## Tuning the density of MoB (I4_1/amd) by strain along [100] under uniaxial stress

At which strain along [100] under uniaxial stress does the density of MoB (I4_1/amd) come to 8.67 g/cm³, within 0.01 g/cm³? I settle this with PBEsol calculations in VASP. The set of settings I can compute is fixed to 0, +1, +2 and +3 %, and no other setting can be checked.

The first run, at +3 %, gives 8.59 g/cm³. The last run left the value too low. Given that stretching a crystal usually lowers its density, the next setting should be +1 %. With it I get 8.67 g/cm³. The result lies within the tolerance. I end the search after two runs.